Finding the share of In replaced by Al that gives In5Sb2P3 (Cm) a chosen estimated Vickers hardness

At what share of In replaced by Al does the estimated Vickers hardness of In5Sb2P3 (Cm) come to 4.71 GPa, within 0.06 GPa? To answer this, we carried out PET-MAD-S 1.6 calculations with UPET 0.3.1. Only the settings 40, 60, 80 and 100 % are accessible in these calculations.

We started at 80 %, which gives 5.19 GPa.

Because the value is too high and one run gives no direction, we made a second run at 40 %. This yields 4.50 GPa.

Fitting a straight line to the last two points gives an estimate of about 52 %. The next run is at the nearest available setting, 60 %, and gives 4.72 GPa.

That result lies within the tolerance, so the search stops after three runs.